The question was at which pressure the lattice parameter c of EuAl9Co2 (P6/mmm) reaches 3.803 Å, within 0.010 Å. I answered it with PBE calculations in VASP. The setup allows runs at 0, 5, 10 and 15 GPa, but not at any other setting.

The first run, at 0 GPa, gave 3.878 Å.
With the current value too high, and given that pressure usually shortens the lattice parameters, the sensible next step was 10 GPa. It produced 3.734 Å.
A straight line through the last two runs reaches the target at about 5.2 GPa. The nearest setting available is 5 GPa, which gave 3.799 Å.
This lands close enough to the target of 3.803 Å, and the search ended after three runs.